### The pressure required for a prescribed lattice parameter b in Te2SO9 (Cmmm)

This search targets a lattice parameter b of 11.87 Å (within 0.02 Å) for Te2SO9 (Cmmm) by varying the pressure. All runs use SevenNet-0 in SevenNet. The settings available to me were 0, 4, 8 and 16 GPa, and I have no results in between.

A first calculation at 16 GPa results in 11.51 Å. At this point my result was too low. It is known that pressure usually shortens the lattice parameters, so the next setting I chose was 4 GPa, and it yielded 11.80 Å. A linear estimate from the last two points gives about 1.1 GPa. I therefore run at 0 GPa, the nearest available setting, and get 11.92 Å. No setting met the target. The target of 11.87 Å lies between the results for 0 GPa and 4 GPa, which are neighbouring settings, but neither result is within the tolerance. The closest is 0 GPa, with 11.92 Å. A linear interpolation between the two suggests the target would be reached at about 1.7 GPa.